# Which strain along [001] under uniaxial stress gives NaTaO3 (cubic perovskite) the transverse strain we want?

For NaTaO3 (cubic perovskite), which strain along [001] under uniaxial stress gives a transverse strain of -0.316 %, within 0.040 %? I find out by running PBE calculations in GPAW 26.7.0. Keep in mind that the calculations cover just -3, -1.5, +1.5 and +3 %. Values in between were not computed.

I start at -1.5 % and get 0.208 %. The current result is too high. I use the fact that a crystal that is stretched in one direction usually shrinks across it to choose the side, and run +1.5 %. The result is -0.201 %. According to a linear estimate from the last two runs, about +2.3 % should hit the target. The nearest available choice is +3 %. It yields -0.393 %. The search ends without a match. The target of -0.316 % lies between the results for +1.5 % and +3 %, which are neighbours, yet both miss the tolerance. I report +3 % as the closest, with -0.393 %. Interpolating linearly between the two gives about +2.4 %.